Task: find which of 10 crystals that contain nitrogen has a band gap of 5.41 eV within 0.20 eV, calculating the band gap with r2SCAN in GPAW for one candidate at a time. All structures had been relaxed with PBEsol first. Already available for all candidates is the mean atomic mass:

| candidate | mean atomic mass (u) |
|---|---|
| Ga6AsN5 (P31m) | 47 |
| Al4GaInN6 (Cm) | 31 |
| Si3N4 (P31c) | 20 |
| AlIn2N3 (I-4m2) | 50 |
| YScGaN3 (Cmmm) | 41 |
| NbWCN (P3m1) | 76 |
| YAl2GaN4 (P-42m) | 34 |
| RbTiCuN2 (P-4m2) | 45 |
| GaAl3N4 (P3m1) | 26 |
| Co2BrN (P-4m2) | 53 |

The choice is guided by earlier results for crystals that contain nitrogen: a higher mean atomic mass mostly means a smaller band gap.

The first candidate is Co2BrN, with a band gap of 0.00 eV.

Below the target, so a lower mean atomic mass is needed: Si3N4, at 20 u, gives 5.34 eV.

So this crystal is the one sought.